**Picking a crystal from barium-doped crystals by its change in volume per atom**

The question is which of 10 barium-doped crystals has a change in volume per atom of -1.42 %, within 0.20 %. I calculated candidates one at a time using PBEsol in VASP. The distance to the site's neighbours of each candidate is already known from earlier calculations, and I list it in the table below.

| candidate | crystal structure | defect | mean distance to neighbours (Å) |
|---|---|---|---|
| Rb2Ca2SbAs | P4mm | Ba-doped, +1.5% biaxial strain in the (001) plane, cell of 24 atoms | 4.0237 |
| SrZrB4C4 | P4/m | Ba-doped, cell of 40 atoms | 2.7837 |
| CsKH2 | R-3m | Ba-doped, cell of 28 atoms | 2.7316 |
| LaRu3Si2 | P6/mmm | Ba-doped, cell of 36 atoms | 3.4165 |
| CsO2 | I4/mmm | Ba-doped, cell of 24 atoms | 2.7711 |
| YSc3InN5 | I4mm | Ba-doped, cell of 50 atoms | 2.5368 |
| SrAl4 | I4/mmm | Ba-doped, cell of 25 atoms | 3.4938 |
| Rb2KAu3Sb2 | R-3m | Ba-doped, cell of 32 atoms | 4.0089 |
| NaLiNb2O6 | R3 | Ba-doped, cell of 40 atoms | 2.6523 |
| Cs2KAgF6 | Fm-3m | Ba-doped, cell of 40 atoms | 2.4307 |

Earlier results for barium-doped crystals show that those with a larger distance to the site's neighbours mostly have a smaller change in volume per atom. I used this to guide the choice.

I started with Ba-doped CsO2, which gives -4.56 %. Below the target, so I went to a smaller distance to the site's neighbours. Ba-doped Cs2KAgF6 (2.4307 Å) gives 2.54 %. The linear estimate from the last two points gives a distance to the site's neighbours of about 2.6206 Å. Of the remaining crystals, Ba-doped NaLiNb2O6 comes closest at 2.6523 Å, with 4.71 %. Ba-doped NaLiNb2O6 did not follow the rule of thumb and moved away from the target, so distance to the site's neighbours alone does not decide it. The search goes on. To bring the value down I chose Ba-doped CsKH2, with a larger distance to the site's neighbours (2.7316 Å). It gives -1.50 %. Ba-doped CsKH2 meets the target with -1.50 %, after four runs.